**ScN (rock salt): setting the bulk modulus by share of Sc replaced by Al**

The question is which share of Sc replaced by Al brings the bulk modulus of ScN (rock salt) to 231 GPa, within 3 GPa. Calculations with PBE in VASP 6.6.1 answer it. Runs are possible only at 0, 25, 50, 75 and 100 %.

Starting at 100 % yields 252 GPa. The first setting lay at the edge of the range. The resulting value was too high. The search could only continue in one direction. It continued with 75 %. The value there is 229 GPa. This is close enough to 231 GPa. The search is complete. An interpolation between the runs places an exact 231 GPa at about 77.2 %.